Which of 8 crystals that contain gallium comes to an effective electron mass of 0.187 mₑ, give or take 0.006 mₑ? To find out, PBEsol calculations in VASP 6.6.1 are run for one candidate at a time. Earlier calculations have already provided the minimum direct gap of every candidate, summarised in the table that follows.

| candidate | minimum direct gap (eV) |
|---|---|
| YScGa2N4 (I-4) | 2.7 |
| Ga2CuPS2 (I-4m2) | 0.4 |
| Al2Ga5InN8 (I-4m2) | 1.7 |
| Zn6Al3GaO12 (Cm) | 1.5 |
| AlGaIn3P5 (Imm2) | 1.1 |
| YGa3N4 (Amm2) | 1.4 |
| Ga4As3P (R3m) | 0.7 |
| ScAl2Ga2InN6 (Cm) | 2.1 |

Earlier results for crystals that contain gallium show that those with a larger minimum direct gap mostly have a larger effective electron mass, and this guides the choice of candidates.

1. The first candidate is ScAl2Ga2InN6, with a calculated effective electron mass of 0.236 mₑ.
2. To bring the result down, a crystal with a smaller minimum direct gap is needed, and Al2Ga5InN8, with a minimum direct gap of 1.7 eV, gives 0.184 mₑ.

This result lies within the tolerance, and the crystal is the one sought.